### Band gap of CdSe (zinc blende) as a function of thickness of a film with (110) faces

The aim is to find the thickness of a film with (110) faces at which the band gap of CdSe (zinc blende) reaches 1.35 eV, within 0.03 eV. This is determined with PBE calculations in GPAW 26.7.0. Runs are available at 4.4, 6.6, 8.8 and 11 Å and at no intermediate or further settings.

At 6.6 Å, the first calculation gives 1.44 eV. The result is too high. A second run at 4.4 Å is needed to see the direction of the change and gives 1.86 eV. The wrong direction was chosen in the last step, so the next setting is 11 Å. It gives 1.19 eV. With the target between the results at 6.6 Å and 11 Å, a run at 8.8 Å is made next and gives 1.33 eV. The result is within the tolerance, which ends the search. In total, four runs were needed.